**Which of the crystals of space group R3 has the wanted band gap**

Candidates are 11 crystals of space group R3. Want band gap at 3.97 eV, within 0.20 eV. PBE in FLEUR, one at a time. Geometry came from an earlier relaxation with PBEsol, not with the method used here.

Candidates and their mean atomic mass, known in advance:

| candidate | mean atomic mass (u) |
|---|---|
| Fe3RuSn4 | 92.9 |
| CrAlMo4N6 | 45.6 |
| Mg2HfSnO6 | 44.2 |
| Sc2AlInO6 | 32.8 |
| ZrCdAu6Se6 | 132.8 |
| TaWMoC3 | 82.8 |
| Na2TaNbO6 | 41.6 |
| Hf2CdCuO6 | 62.9 |
| CdCuSn2O6 | 50.9 |
| Lu3GaO6 | 69.1 |
| Sc3GaO6 | 30.1 |

Among crystals of space group R3, earlier results link a higher mean atomic mass to a smaller band gap in most cases. The choice follows this. Run 1 is CdCuSn2O6. Its band gap comes out at 0.00 eV. Under target, so lower mean atomic mass next. Candidate Sc3GaO6, mean atomic mass 30.1 u. Result: 4.37 eV. From the last two results, a straight line points to a mean atomic mass of about 32.0 u. Ran Sc2AlInO6 (32.8 u): 3.88 eV. This is the crystal we were looking for. The search ends.